### Selecting among crystals of two elements by volume per atom

Among 13 crystals of two elements, one with a volume per atom of 15.6 Å³, to within 0.6 Å³, is sought. Each candidate is calculated in turn with PBE in VASP 6.6.1. The table lists the known mean atomic mass of every candidate.

```
candidate   structure  mean atomic mass (u)
Al3Co            R-3m                  35.0
In3Ag          I4/mmm                 113.1
FeGe           P6/mmm                  64.2
InSn3      Cu3Au type                 117.7
Co2Pd       CdI2 type                  74.8
Li2In            Cmcm                  42.9
SeO2         P4_12_12                  37.0
NiSn        CsCl type                  88.7
WMo              Imma                 139.9
BaSn             Cmcm                 128.0
AuHg3           Pm-3n                 199.7
KH          rock salt                  20.1
MgH2           rutile                   8.8
```

The choice among crystals of two elements is guided by earlier results. Within crystals of two elements, a higher mean atomic mass mostly comes with a larger volume per atom.

The first candidate is MgH2, with a volume per atom of 10.2 Å³. The target lies above this value, so Li2In, at a higher mean atomic mass of 42.9 u, is calculated next: 18.7 Å³. Linear estimation places the target at a mean atomic mass near 30.5 u. Among the candidates left, Al3Co lies nearest, at 35.0 u, and its result is 14.4 Å³. Too low, so the search moves to a higher mean atomic mass. SeO2, with 37.0 u, gives 16.2 Å³. The search ends with this crystal, which meets the target of 15.6 Å³ after four runs.